Finding the share of Mg replaced by Cu at which MgO (rock salt) has a given density

We want the density of MgO (rock salt) to be 6.232 g/cm³, within 0.200 g/cm³. The question is which share of Mg replaced by Cu gives this. Calculations with r2SCAN-L in VASP 6.6.1 answer it. The runs can be done at 0, 25, 50, 75 and 100 %. No other settings are possible.

The first run is at 0 %. It gives 3.629 g/cm³. Since the first run sits at the end of the range and gives a value that is too low, only one direction is open. We try 25 %. This gives 4.498 g/cm³. By a linear estimate, the target is reached at about 75 %. We take 75 %, the nearest setting. The run gives 6.214 g/cm³. The target of 6.232 g/cm³ is reached within the tolerance. The search ends after three runs.